Be3CdO4 (Pm) and biaxial strain in the (001) plane: a step-by-step search for a wanted minimum direct gap

Here we search for the biaxial strain in the (001) plane that brings the minimum direct gap of Be3CdO4 (Pm) to 1.792 eV, to within 0.010 eV. Each trial is a calculation with PBEsol in Quantum ESPRESSO. Only -1.5, 0, +1.5 and +3 % are available as settings for the runs, and any answer must be chosen from among them.

To get started, we calculate at +3 % and obtain 1.862 eV.

Since the first run sat at the edge of the available settings and its value was too high, all remaining candidates lie on one side. Of these, +1.5 % comes next, and it gives 1.799 eV.

That result is close enough to the target, 1.792 eV, and the search ends after two runs.